The question is which strain along [001] under uniaxial stress brings the mean nearest-neighbour distance of Ni3Pd (C2/m) to 2.5015 Å, within 0.0004 Å. Runs with PBE in VASP are used to find it. The available runs cover the settings 0, +0.8, +1.6 and +2.4 %. No other setting can be run.

The search begins at +2.4 %, which gives 2.5062 Å. The last result was too high. The correction follows from the fact that stretching a crystal usually moves its atoms apart. The next run was made at +0.8 %. This gave 2.5013 Å.

This result lies within the tolerance, so the search ends here. An interpolation between the runs places the exact value of 2.5015 Å at about +0.865 %.